## Finding the biaxial strain in the (110) plane at which Ti2SnPbO6 (P4mm) has the desired density

At what biaxial strain in the (110) plane does the density of Ti2SnPbO6 (P4mm) reach 6.580 g/cm³, within 0.010 g/cm³? This is determined by calculations with PBEsol in VASP. Runs may be made at -1.5, -0.75, 0, +0.75 and +1.5 %. No other settings are possible.

The initial run at 0 % gives a value of 6.634 g/cm³. It is known that stretching a crystal usually lowers its density. With the current value too high, this points to +0.75 % as the next setting, which gives 6.573 g/cm³. The target is 6.580 g/cm³, and this result falls within the tolerance. The search ends after two runs. An interpolation between the runs places the exact target of 6.580 g/cm³ at about +0.664 %.